Here we're looking for the share of O replaced by N that gives AlGaO3 (C2/m) a distance to the site's neighbours of 2.022 Å, within 0.002 Å. The calculations are done with PET-OMat-S in UPET. We can only run it at 0, 5.56, 8.33 and 16.67 %, so those are the settings to pick from.

First try: 8.33 %, which gives 2.014 Å. We're under the target. To see which way things go, we try 0 %, and that gives 1.976 Å. That step took us further off, so we switch sides and try 16.67 %. It gives 2.022 Å. That's within the tolerance of the target, so we can stop here.

The table below lists every run described so far, in the order it was made.

```
share replaced (%)  mean distance to neighbours (Å)
8.33                                          2.014
0                                             1.976
16.67                                         2.022
```